For SiGeO4 (P2_1) I look for the pressure that brings the band gap to 4.06 eV within 0.01 eV. The runs are PBEsol calculations done in VASP. Calculations can be done at 0, 3, 6 and 12 GPa and at no other settings.

The first run, at 0 GPa, gives 4.14 eV.

The first run used a setting at one end of the available range, and its result was too high. Only the settings on one side of it are left, so I run 6 GPa next. It gives 4.06 eV. With this value inside the tolerance, the search is complete after two runs.